# The ionisation energy of films that contain silver: looking for a match

Which of 8 films that contain silver has an ionisation energy of 5.7 eV, within 0.1 eV? The ionisation energy is calculated with PBE+D3(BJ) in VASP, one candidate at a time. All structures entered the calculations already relaxed, the relaxation having been done with PBE.

For each candidate, the band gap is already known from previous calculations:

| candidate | crystal structure | film | band gap (eV) |
|---|---|---|---|
| BaMgAg2O4(001) | – | 9 Å, Mg at the surface | 0.6 |
| KAg3Se2(110) | C2/m | 12.7 Å | 1.5 |
| NaAgO(110) | half-Heusler | 6.0 Å | 0.5 |
| LaAgSO(100) | P4/nmm | 8.2 Å | 1.4 |
| BaAgO2(001) | – | 9 Å, Ba at the surface | 0.9 |
| AlAgSeS(010) | Cc | 4.2 Å | 2.7 |
| Ag2S(010) | Cmcm | 14.8 Å | 1.2 |
| AgGaS2(110) | I-42d | 10.2 Å | 1.6 |

In films that contain silver, as earlier calculations show, a larger band gap mostly coincides with a higher ionisation energy. The search takes this tendency as its guide.

For AgGaS2(110), the first crystal examined, the result is 6.0 eV. The last result lies above the target, which points to a crystal with a smaller band gap. LaAgSO(100), at 1.4 eV, produces 4.1 eV. A linear estimate from the last two results gives a band gap of about 1.6 eV. KAg3Se2(110) is nearest among those left. Its band gap is 1.5 eV, and it gives 4.8 eV. The results gathered so far, read alongside the guiding rule, place the band gap of the sought crystal somewhere between 1.5 eV and 1.6 eV. No untested candidate sits within those bounds, and so the search ends here. The closest value came from AgGaS2(110), with 6.0 eV.